# Tuning the lattice parameter a of ReO3 (ReO3 type) through the pressure

At which pressure does the lattice parameter a of ReO3 (ReO3 type) come to 3.684 Å, within 0.004 Å? This is determined here by calculations with PBEsol, carried out in VASP. Runs can be performed at 0, 5, 10, 15 and 20 GPa, and at no settings in between.

The first run, at 0 GPa, gives 3.767 Å. At this point the result is too high. It is known that pressure usually shortens the lattice parameters. This points the search toward 5 GPa, where the value is 3.744 Å.

A linear estimate from the last two results places the target near 18.0 GPa, so the next run is at 20 GPa, the closest available setting. It yields 3.684 Å. This is within the tolerance of the target, so the search ends here.